Target: band gap of 0.71 eV ± 0.06 eV among 12 crystals that contain nitrogen. Candidates are calculated one by one with LDA in GPAW 26.7.0. The calculations used structures previously relaxed with PBEsol. Already available for all candidates is the mean atomic mass:

```
candidate,structure,mean atomic mass (u)
GaIn3N4,P-4m2,58.78
Ge2SiN4,P2_1/m,32.77
Ga2InN3,P3m1,49.38
Sc3AlInN5,P2/m,34.67
InAlN2,P3m1,42.45
Sc2InN3,P2_1/m,41.13
NbWCN,Pmm2,75.69
Sc2Al3GaN6,Cm,27.05
GaSb2N3,Cm,59.21
Zr2HfN3,Immm,67.16
ZnGeN2,P3m1,41.51
GaAlN2,P2/m,31.18
```

The choice of candidates follows a trend seen earlier for crystals that contain nitrogen. Those with a higher mean atomic mass mostly have a smaller band gap.

First candidate: NbWCN, band gap 0.00 eV. Too low, so a crystal with a lower mean atomic mass is next: GaSb2N3 (mean atomic mass 59.21 u). It gives 0.70 eV. That is within the tolerance around the target of 0.71 eV, so this crystal is the answer. The search took two runs.